The task was to set the share of As replaced by P so that Al4SbAs3 (Amm2) had a lattice parameter a of 3.98 Å, within 0.01 Å. Calculations with PET-MAD-S 1.6 in UPET answered it. We could run the calculations at 0, 33.3, 66.7 and 100 % and at no other settings.

The first run was at 66.7 %. It gave 4.02 Å.

The value lay above the target. One run could not tell us which way to move. At 0 %, we got 4.10 Å.

The result moved away from the target. A run at 100 %, on the other side, gave 3.98 Å.

That met the tolerance. The search was over after three runs.